For LiLu2Pt (Heusler), we look for the strain along [001] under uniaxial stress at which the mean nearest-neighbour distance equals 2.948 Å within a tolerance of 0.001 Å. The answer is found by running PBEsol calculations in GPAW at several settings. The settings available for runs are -0.8, 0, +0.8 and +1.6 %, and each run uses exactly one of them.

At 0 %, the starting point, the calculation yields 2.945 Å.

The result up to here was too low. Given that stretching a crystal usually moves its atoms apart, the appropriate next setting was +0.8 %, and it gave 2.948 Å. This is within the tolerance of the target, so the search ended here after two runs.